Finding the pressure at which MgZnIN (R3m) reaches a wanted lattice parameter a

This search targets a lattice parameter a of 3.488 Å (within 0.007 Å) for MgZnIN (R3m), varying the pressure. All runs use MACE-MPA-0 in MACE. Runs can be performed at 0, 4, 8, 12 and 16 GPa, but not at any intermediate setting.

The first calculation, at 0 GPa, yields 3.537 Å. The value we have is too high, and pressure usually shortens the lattice parameters. This places the next run at 8 GPa, which returns 3.455 Å.

Fitting a straight line to the last two runs gives about 4.8 GPa. Running at 4 GPa, the nearest setting, yields 3.492 Å. The run at 4 GPa gives 3.492 Å and meets the target, so the search ends after three runs.